### Matching a target effective hole mass within crystals of space group Fm-3m that contain fluorine

Question: which of 12 crystals of space group Fm-3m that contain fluorine reaches an effective hole mass of 0.297 mₑ, within 0.040 mₑ? I answer it one calculation at a time, with PBEsol in VASP. I start from the minimum direct gaps calculated earlier for each candidate.

```json
[
  {"candidate": "KLi2InF6", "minimum direct gap (eV)": 4.6},
  {"candidate": "Rb2ScInF6", "minimum direct gap (eV)": 3.6},
  {"candidate": "Na2ScInF6", "minimum direct gap (eV)": 2.4},
  {"candidate": "Cs2InBiF6", "minimum direct gap (eV)": 1.9},
  {"candidate": "KNa2BiF6", "minimum direct gap (eV)": 3.8},
  {"candidate": "Rb2KBiF6", "minimum direct gap (eV)": 4.7},
  {"candidate": "Rb2KInF6", "minimum direct gap (eV)": 5.5},
  {"candidate": "Cs2CdPbF6", "minimum direct gap (eV)": 4.3},
  {"candidate": "Cs2AgBiF6", "minimum direct gap (eV)": 3.3},
  {"candidate": "ScInTl2F6", "minimum direct gap (eV)": 2.2},
  {"candidate": "In2SiF6", "minimum direct gap (eV)": 3.6},
  {"candidate": "Tl2SiF6", "minimum direct gap (eV)": 4.8}
]
```

Among crystals of space group Fm-3m that contain fluorine, a larger minimum direct gap has mostly gone with a larger effective hole mass in earlier results. This guides my choice.

First candidate: Cs2CdPbF6. Result: 0.838 mₑ. The result is above the target, so the next pick has a smaller minimum direct gap. That is Cs2AgBiF6, with 3.3 eV, and it gives 0.789 mₑ. Too high. Moving to a smaller minimum direct gap, the next choice is ScInTl2F6 (2.2 eV), which yields 1.298 mₑ. The result for ScInTl2F6 moved away from the target, against the rule of thumb. So the minimum direct gap is not all that counts. I continue. Since the value lies above the target, we turn to Cs2InBiF6, whose minimum direct gap is smaller at 1.9 eV. It gives 0.308 mₑ. That is the crystal sought. I needed four runs to find it.